Runs with PBE in CP2K 2026.2 are used to locate the thickness of a film with (010) faces at which the electron affinity of MgZnCdO3 (Cm) equals 4.25 eV, within 0.02 eV. Before these calculations, each structure was relaxed with PBEsol. Only the following settings are open for runs: 5, 6.6, 8.3 and 10 Å.

At 6.6 Å the first run gives 4.20 eV. With the value too low and only one run so far, the next run is at 5 Å. It gives 3.98 eV. Moving the other way, to 8.3 Å, gives 4.26 eV. The target was 4.25 eV, and this result is within tolerance. Done.

Each of the runs above appears in the following table, earliest first.

```
thickness (Å),electron affinity (eV)
6.6,4.20
5,3.98
8.3,4.26
```